# Finding the pressure at which SF6 (Im-3m) reaches a target band gap

We look for the pressure that brings the band gap of SF6 (Im-3m) to 7.280 eV (tolerance 0.010 eV), using r2SCAN+D3(BJ) in VASP. Runs are possible only at 0, 2, 4, 6 and 8 GPa.

The first try uses 4 GPa and yields 7.128 eV. The value lies below the target, and a single point gives no direction. We therefore try 6 GPa and get 7.200 eV. A straight line through the last two runs reaches the target near 8.2 GPa. The nearest available setting is 8 GPa, which gives 7.278 eV. That is within the tolerance. The search ends after three runs.